Using PBEsol in GPAW 26.7.0, we look for the thickness of a film with (110) faces at which the electron affinity of MgO (rock salt) equals 2.706 eV to within 0.030 eV. Keep in mind that calculations are available only at 4.5, 7.4, 10.4 and 13.4 Å, so the answer has to be one of these settings.

At 4.5 Å, the first calculation yields 3.143 eV. Result of the first run, at an extreme setting: too high. Settings on one side are therefore excluded, and 7.4 Å is run next. It gives 2.695 eV. That is within the tolerance, which ends the search after two runs.